At which pressure does the lattice parameter a of Al7Pt4Ir (P2/m) come to 5.146 Å, within a tolerance of 0.006 Å? To answer this, a series of PBE calculations was run in VASP. Calculations are available only at 0, 4, 8 and 16 GPa, so the answer can be given only in terms of these settings.

The search begins at 0 GPa, where the calculation yields 5.173 Å. The present value is too high. Given that pressure usually shortens the lattice parameters, the appropriate step is towards 4 GPa, and the run at that setting returned 5.146 Å. This lies within the tolerance of the target, and the search therefore ends here.